## Fermi velocity of YC2 (I4/mmm) as a function of pressure

For YC2 (I4/mmm), we look for the pressure that brings the Fermi velocity to 9.767 ×10⁵ m/s, to within 0.030 ×10⁵ m/s, using PBEsol calculations in the unnamed code. The available settings are limited to 0, 3, 6 and 12 GPa.

The search opens with a run at 0 GPa. The result is 9.470 ×10⁵ m/s. Run one used an extreme setting, and its value was too low. That leaves settings on one side only, and 3 GPa comes next, giving 9.621 ×10⁵ m/s.

The last two runs, joined by a straight line, suggest about 5.9 GPa. At 6 GPa, the nearest setting on offer, the result is 9.756 ×10⁵ m/s. This is close enough to 9.767 ×10⁵ m/s, and the search ends.

For reference, the runs described so far are collected below in the order in which they were made.

| pressure (GPa) | mean Fermi velocity (×10⁵ m/s) |
|---|---|
| 0 | 9.470 |
| 3 | 9.621 |
| 6 | 9.756 |